## Picking a crystal with a set electron affinity from films with (110) faces

Which of these 12 films with (110) faces has an electron affinity of 5.6 eV, give or take 0.2 eV? One candidate at a time, PBE+rVV10L calculations in VASP answer that. Before these runs, all structures were relaxed with PBE.

For each candidate, the band gap is available from earlier calculations:

\begin{tabular}{lrrr}
\hline
candidate & crystal structure & film & band gap (eV) \\
\hline
BaSrO2(110) & P4/mmm & 10.9 Å & 1.819 \\
NaLiCl2(110) & – & 8 Å, Li at the surface & 4.456 \\
NaCl(110) & rock salt & 14.1 Å & 4.208 \\
GaSb(110) & zinc blende & 4.4 Å & 0.892 \\
CsI(110) & CsCl type & 16.5 Å & 3.250 \\
NaLaO2(110) & I4\_1/amd & 8.5 Å & 1.612 \\
SiGe(110) & zinc blende & 15.8 Å, H-capped & 0.875 \\
Ge2N2O(110) & Imm2 & 11.8 Å & 1.655 \\
BAs(110) & zinc blende & 20.4 Å & 0.279 \\
KNaCl2(110) & – & 8 Å, K at the surface & 4.268 \\
TiSnS4(110) & Imma & 7.6 Å & 0.621 \\
NaAgCl2(110) & – & 8 Å, Ag at the surface & 2.201 \\
\hline
\end{tabular}

To pick the next candidate, it helps that earlier results for films with (110) faces show the electron affinity mostly falling as the band gap rises: a larger band gap tends to mean a smaller electron affinity.

First up is NaLiCl2(110), which gives 2.4 eV. To bring the value up, Ge2N2O(110) is next, as its band gap is smaller (1.655 eV). The result is 5.2 eV. From a linear estimate, the target should be near a band gap of 1.255 eV. Among the remaining crystals, NaLaO2(110) (1.612 eV) is closest and gives 1.8 eV. Here NaLaO2(110) breaks the rule of thumb, moving away from the target, so more than band gap matters. With the last result too low, TiSnS4(110) follows (band gap 0.621 eV, which is smaller), and it gives 5.6 eV. It falls within the tolerance, so the crystal has been found.